## Selecting from crystals of space group R-3m a crystal of given mean nearest-neighbour distance

We seek, among 10 crystals of space group R-3m, a crystal with a mean nearest-neighbour distance of 3.16 Å to within 0.04 Å. Each candidate is calculated in turn with PBE, using VASP 6.6.1.

The mean atomic mass is already known for every candidate and is listed in the table below.

| candidate | mean atomic mass (u) |
|---|---|
| ZnCdSe2 | 84 |
| Rb3Au3Sb2 | 136 |
| Cu3Ir | 96 |
| Zr7Co6 | 76 |
| Tl6AgAu | 191 |
| Zr4WC5 | 61 |
| ScAlN2 | 25 |
| TiPtN2 | 68 |
| NbWC2 | 75 |
| CrFe3 | 55 |

Among crystals of space group R-3m, a higher mean atomic mass has mostly gone together with a larger mean nearest-neighbour distance in earlier results. The search makes use of this tendency.

1. The first candidate is TiPtN2, whose mean nearest-neighbour distance comes out as 2.16 Å.
2. As the last result is too low, we move to Tl6AgAu, whose mean atomic mass is higher at 191 u, and obtain 3.16 Å.

With this value inside the tolerance, the crystal in question has been found.